Here we search for the pressure that gives Ge2Sn4Te3Se3 (P2/m) a lattice parameter c of 10.501 Å, within 0.010 Å, using r2SCAN in VASP. Only the settings 0, 1, 2 and 4 GPa are available for runs.

Start with 0 GPa: the result is 10.558 Å.

The value is too high. Since pressure usually shortens the lattice parameters, the next setting to try is 1 GPa, which gives 10.495 Å.

This meets the target of 10.501 Å: 1 GPa gives 10.495 Å, and the search ends after two runs.

For exactly 10.501 Å, interpolation between the runs gives about 0.90 GPa.